# Which share of Ga replaced by Al gives BeGa2O4 (P2_1/m) the lattice parameter c we want

Take BeGa2O4 (P2_1/m). Which share of Ga replaced by Al gives it a lattice parameter c of 7.692 Å, to within 0.020 Å? We'll find out by running PBE in the unnamed code. The choices are 0, 25, 50, 75 and 100 %. Those are the only settings we can run.

At 25 %, the result is 7.785 Å. That's our starting point. That's too high. One run doesn't tell us which way to go. So we try 50 % next. It gives 7.727 Å. A linear estimate from the last two runs says about 65 %. Closest available is 75 %. It gives 7.641 Å. Between 50 % and 75 % there is nothing else to try. The target 7.692 Å lies between them, yet both results miss the tolerance. We report 50 %, with 7.727 Å, as the closest. A straight line between the two suggests 60 %.